Determining the biaxial strain in the (001) plane that yields a target density in BaSn2PbO6 (Amm2)

The aim is to determine the biaxial strain in the (001) plane at which the density of BaSn2PbO6 (Amm2) reaches 7.449 g/cm³ to within 0.020 g/cm³. The question is addressed through calculations with optB88-vdW in SIESTA 5.4.2. Runs were possible at 0, +1, +2 and +3 % only, and the discussion below is confined to these settings.

The search begins at 0 %, where the result is 7.660 g/cm³. At +1 %, the calculation gives 7.556 g/cm³. This setting was selected because the preceding value was too high and because stretching a crystal usually lowers its density.

A straight line through the last two results reaches the target at about +2.0 %. The nearest available setting is +2 %, which gives 7.453 g/cm³. With this result, the target of 7.449 g/cm³ is met within the tolerance, and the search concludes after three runs.